Out of 12 point defects in crystals that contain oxygen, the goal is one with a maximum gap near the Fermi level of 0.50 eV, within 0.10 eV. Candidates are calculated one after another with PBE in Quantum ESPRESSO 7.5. From earlier calculations we already know the distance to the site's neighbours of each candidate:

```
candidate,crystal structure,defect,mean distance to neighbours (Å)
MgZn2O3,Cm,"Ni-doped, cell of 36 atoms",1.997
AlGa2InO6,R3,"Si-doped, cell of 40 atoms",1.838
ScAlO3,R3c,25% Pb,2.355
La2Hf2O7,Fd-3m,"N-doped, cell of 44 atoms",2.357
SrTiO3,cubic perovskite,12.5% Bi,2.128
VAl3O6,R3,"Cd-doped, cell of 40 atoms",2.258
HfTiPb2O6,Pmm2,16.7% F,2.062
Sr3Ti2O7,I4/mmm,7.14% N,2.030
TiO2,Pnma,"N-doped, cell of 24 atoms",1.896
SrZrO3,Pnma,4.17% F,2.278
KTaO3,P4/mmm,"Cl-doped, −1% biaxial strain in the (001) plane, cell of 30 atoms",2.301
Na5MnO4,Pmn2_1,6.25% N,1.731
```

For point defects in crystals that contain oxygen, previous results suggest that the distance to the site's neighbours and the maximum gap near the Fermi level tend to rise together. So a candidate with a larger distance to the site's neighbours is likely to have a larger maximum gap near the Fermi level as well. The calculation for Ni-doped MgZn2O3, the first candidate, gives 0.61 eV. Too high. A smaller distance to the site's neighbours should help, so N-doped TiO2 is next, with a distance to the site's neighbours of 1.896 Å, and it gives 1.19 eV. With N-doped TiO2 the value went the wrong way, which shows that the distance to the site's neighbours is not the only factor. To bring the value down, the next candidate needs a smaller distance to the site's neighbours. That is Na5MnO4 with 6.25% N, with 1.731 Å, which gives 0.48 eV. So this crystal is the one, found after three runs.